Matching a set bulk modulus within crystals of space group Fm-3m that contain oxygen

The aim is to find, among 9 crystals of space group Fm-3m that contain oxygen, one with a bulk modulus of 159.65 GPa, within 2.00 GPa. Candidates are calculated one by one with PBE in VASP 6.6.1. Candidates and their formation energy, from prior calculations:

```
candidate  formation energy (eV/atom)
Sr2HfTiO6                       −3.26
KLaZr2O6                        −3.11
Ba2ZrNbO6                       −3.09
KLaHf2O6                        −3.22
KLaTi2O6                        −3.01
Ba2NbRuO6                       −2.45
Ba2ZrPbO6                       −2.50
Ba2TiSnO6                       −2.64
Ba2GdSbO6                       −2.65
```

For crystals of space group Fm-3m that contain oxygen, previous results link a higher formation energy to a lower bulk modulus in most cases, which informs the next choice. The search starts with Ba2TiSnO6, which gives 148.39 GPa. This is too low, so the next candidate has a lower formation energy: Ba2GdSbO6, with −2.65 eV/atom. It gives 126.64 GPa. The result for Ba2GdSbO6 lies further from the target, although the formation energy suggested otherwise. The search continues with this in mind. Since the value is below the target, a candidate with a lower formation energy follows: Sr2HfTiO6, at −3.26 eV/atom. Result: 166.08 GPa. The straight line through the last two results reaches the target at a formation energy of about −3.16 eV/atom, and KLaZr2O6 (−3.11 eV/atom) is closest among those left. It gives 158.01 GPa. This is the crystal that was looked for, after four runs.